Which biaxial strain in the (001) plane gives ScGa2Mo (Pmm2) a volume per atom of 17.1 Å³, within 0.1 Å³? We address this with PBEsol calculations in VASP 6.6.1. Calculations are available only at -1, 0, +1 and +2 %.

At 0 %, the first calculation yields 16.7 Å³. The result to date is too low. The next step follows from the fact that stretching a crystal usually gives it more volume. Setting +1 % gives 16.9 Å³. A linear estimate places the target near +2.0 %. The closest available setting is +2 %. The run gives 17.1 Å³. This is within the tolerance, so no further run is needed.